For Nb3VC2 (P3m1), we look for the shear strain between [1-100] and [11-20] that gives a mean nearest-neighbour distance of 2.1342 Å (within 0.0020 Å). Calculations with PBE in the unnamed plane-wave code will tell us. The available settings are 0, +1.5, +3 and +4.5 %. No values in between can be computed here.

We begin with a run at +3 %. It returns 2.1246 Å. That is too low. One run does not tell us which way to go. So we make a second run, at +1.5 %. It gives 2.1354 Å. This is within the tolerance, and the search ends. In total we made two runs. For the exact target of 2.1342 Å, interpolation between the runs gives about +1.67 %.